## Determination of the thickness of a film with (100) faces at which GaAg2BS4 (I-4) attains a specified mean nearest-neighbour distance

Calculations with HSE06 in the unnamed plane-wave code are used to establish the thickness of a film with (100) faces that gives GaAg2BS4 (I-4) a mean nearest-neighbour distance of 2.1241 Å, to within 0.0010 Å. Calculations are available only at the settings 5.5, 8.2, 11 and 13.7 Å.

A first calculation is made at 8.2 Å, with the result 2.0940 Å. As the result is too low and a single run does not indicate the direction, a second calculation is performed at 13.7 Å, yielding 2.1243 Å. Agreement with the target within the tolerance is reached, and the search is closed, two runs having been made.